The aim is to find the share of Al replaced by Sc at which Al3GaO6 (R3) has a lattice parameter c of 13.222 Å within 0.040 Å, using PBEsol calculations in VASP. Runs are available only at 0, 33.3, 66.7 and 100 %.

The first run, at 0 %, gives 13.121 Å.

With the first run at an end of the range and its result too low, the remaining candidates lie on one side. 33.3 % is run next and gives 13.245 Å.

This is within the tolerance, and the search ends.